The question is at which share of Te replaced by S the volume per atom of Ge3Sn2Te3Se2 (Cm) reaches 23.513 Å³, within 0.400 Å³. Calculations with PBEsol in VASP provide the answer. Only the settings 0, 33.3, 66.7 and 100 % can be examined, as the runs are restricted to these values.

Starting at 0 %, the calculation gives 26.624 Å³. With the first run placed at one end of the range of settings and its result too high, the remaining candidates all lay on one side, and the following run, at 33.3 %, gave 25.327 Å³. A linear estimate based on the two most recent runs places the target near 80 %, so the next calculation is made at 66.7 %, the closest available setting. It yields 24.382 Å³. From the last two runs, a linear estimate puts the target at roughly 97 %. The closest setting that can be used is 100 %, where the value is 22.574 Å³. The neighbouring settings 66.7 % and 100 % enclose the target of 23.513 Å³, yet both results miss it by more than the tolerance. The best available choice is therefore 66.7 %, which gives 24.382 Å³. A straight line between the two results meets the target near 83 %.